Question: which of these 11 crystals of four elements reaches an effective hole mass of 1.082 mₑ, within 0.080 mₑ? I answer it by calculating candidates one by one with PBEsol in VASP. For each candidate I already know the band gap from earlier calculations:

```
candidate            band gap (eV)
Sr3Ti2SnO9 (P4/mmm)           1.85
HfTiPb2O6 (R3m)               2.51
SiGe3Sn2N8 (Cm)               1.14
AlGa3SbAs3 (Pmm2)             0.33
CdGePbSe4 (I-4)               1.27
Al4In4Sb7As (Fmm2)            0.40
BaCaZr2O6 (Amm2)              3.33
VInSi2O8 (I-4m2)              1.13
Zn3AlGaN4 (Cc)                0.90
AlGa8InAs10 (P-4)             0.39
NaP2HO6 (R32)                 1.88
```

In earlier results for crystals of four elements, the effective hole mass is mostly larger when the band gap is larger. This tells me which candidate to try.

First I calculate AlGa3SbAs3: 0.072 mₑ. To bring the value up I need a larger band gap, so I calculate CdGePbSe4 (1.27 eV) and find 0.670 mₑ. A linear estimate from the last two results gives a band gap of about 1.92 eV. The closest remaining candidate is NaP2HO6 (1.88 eV), which yields 2.190 mₑ. To bring the value down I need a smaller band gap, so I calculate Sr3Ti2SnO9 (1.85 eV) and find 1.119 mₑ. That matches the target of 1.082 mₑ within the tolerance, so I stop here.